Calculations (PBE, VASP) are used to find at which share of Mo replaced by Fe the lattice parameter a of Mo (bcc) equals 3.160 Å, to within 0.002 Å. No settings other than 0, 3.12, 6.25 and 12.5 % can be run.

A first run at 3.12 % gives 3.155 Å.

Result too low. A second setting, 0 %, is tested to fix the direction. It gives 3.163 Å. The target of 3.160 Å is bracketed by the results for 0 % and 3.12 %, and these settings are neighbours, but both results are outside the tolerance. The search therefore ends without a setting. The closest result is 3.163 Å, obtained with 0 %. A straight line between the two results gives about 1.2 %.